Which of the crystals that contain selenium meets a target maximum zone-centre phonon frequency without LO shift

The task is to find which of 14 crystals that contain selenium has a maximum zone-centre phonon frequency without LO shift of 370 cm⁻¹, to within 9 cm⁻¹. Calculations with PBE+D3 in SIESTA give the maximum zone-centre phonon frequency without LO shift of one candidate at a time. Previous calculations fix the volume per atom of every candidate. The table below gathers these results.

```
candidate,structure,volume per atom (Å³)
HgSe,zinc blende,29.66
InAuTeSe,P3m1,30.86
MgZnSe2,R3m,24.83
Ga4TeSeS2,P3m1,25.14
K2Ag2TeSe,P4mm,28.31
Zn5CdSeS5,P3m1,20.81
HgCdSe2,P-4m2,28.53
CdSe,wurtzite,28.81
MgHgSe2,P3m1,27.57
In2SeS,P-6m2,28.77
Ba3Se2S,P-6m2,34.70
Hg4Te3Se,P-43m,33.79
MgHgTeSe,R3m,30.19
Al2SeS,P-6m2,23.83
```

Among crystals that contain selenium, a larger volume per atom mostly goes with a lower maximum zone-centre phonon frequency without LO shift, as earlier results show. The search uses this to pick candidates.

A calculation for K2Ag2TeSe, the first candidate, yields 136 cm⁻¹. That is too low, so the next candidate has a smaller volume per atom: Zn5CdSeS5, at 20.81 Å³. It gives 367 cm⁻¹. With this result, the search has found the crystal it looks for.